Effect of biaxial strain in the (100) plane on the density of HfTiPb2O6 (Pmm2)

The search determines the biaxial strain in the (100) plane at which the density of HfTiPb2O6 (Pmm2) reaches 9.12 g/cm³ to within 0.01 g/cm³, using PBEsol calculations in VASP. Results are available solely for -1, -0.5, 0, +0.5 and +1 %.

At 0 % the result is 9.19 g/cm³. With the current value too high, the search moves to +1 %, because stretching a crystal usually lowers its density. This setting gives 9.07 g/cm³.

A straight line through the last two runs reaches the target at about +0.58 %, and the nearest available setting, +0.5 %, gives 9.13 g/cm³. As this lies within the tolerance, no further runs are needed. The search took three runs.